Target: a density of 7.66 g/cm³ ± 0.01 g/cm³ for LaRu2P2 (I4/mmm). Parameter varied: biaxial strain in the (110) plane. Method: CHGNet 0.3.0, the chgnet package. Calculations can be carried out at the following settings only: -2.4, -1.2, 0, +1.2 and +2.4 %.

The first run is made at 0 % and gives 7.49 g/cm³.

At this stage the result is too low, and stretching a crystal usually lowers its density. Setting -2.4 % is therefore run next. It gives 7.66 g/cm³. This meets the target of 7.66 g/cm³ within the tolerance, and the search stops here.